The question considered here is which share of Ca replaced by Sr brings the density of Ca4InBi (P4mm) to 4.45 g/cm³, to within 0.02 g/cm³. It is answered by calculations in VASP 6.6.1 with PBE. Runs were possible at 0, 37.5, 50, 87.5 and 100 % only, and the discussion below is confined to these settings.

Beginning at 50 %, the first run returns 4.24 g/cm³.

This value is below the target, and a single run does not reveal in which direction the setting should change. A second calculation is therefore made at 37.5 %, giving 4.17 g/cm³.

Drawing a straight line through the two most recent results, the target would be met at approximately 87 %. The calculation is therefore made at 87.5 %, the nearest available setting, and gives 4.44 g/cm³.

With this result, the target of 4.45 g/cm³ is met within the tolerance, and the search concludes after three runs.